The aim here is to find the biaxial strain in the (001) plane that gives Co3Ni2Si10 (Immm) a density of 4.849 g/cm³ within 0.010 g/cm³. All calculations were done with MACE-MPA-0 in MACE. Only -2, -1, 0, +1 and +2 % can be used as settings.

At -1 %, the first calculation yields 4.908 g/cm³.

At this point the result was too high. It is known that stretching a crystal usually lowers its density, so the next run used 0 % and gave 4.854 g/cm³.

The value is within the tolerance, so the search was complete after two runs.